### Determination of the strain along [010] under uniaxial stress that gives Ba2TiSnO6 (Amm2) a prescribed band gap

The question considered here is at which strain along [010] under uniaxial stress the band gap of Ba2TiSnO6 (Amm2) reaches 2.003 eV, to within 0.008 eV. It is answered by calculations with PBEsol in VASP. Only the settings -1.5, 0, +1.5 and +3 % are accessible to calculation.

The initial run is made at 0 %. It gives 2.124 eV. The value exceeds the target. One run alone does not indicate the direction of change, so a further run follows at +3 %, giving 2.008 eV. The deviation from the target is within the tolerance, and the search ends here.